What biaxial strain in the (001) plane gives SrHfMo2P6 (Pma2) the mean nearest-neighbour distance we want?

We want the biaxial strain in the (001) plane at which SrHfMo2P6 (Pma2) has a mean nearest-neighbour distance of 2.4952 Å, to within 0.0009 Å, and we find it with PET-OMAD-S calculations in UPET. The possible settings are 0, +0.5, +1 and +1.5 %. Runs at other values are not an option.

We start at +0.5 % and get 2.4829 Å. With the current value too low, we can use a simple physical fact. Stretching a crystal usually moves its atoms apart. Following this, the search moves to +1 % and obtains 2.4889 Å. On a straight line through the last two points, the target sits at about +1.52 %. The closest setting available is +1.5 %, with a result of 2.4950 Å. This meets the target of 2.4952 Å within the tolerance, so no further runs are needed. In all, the search took three runs.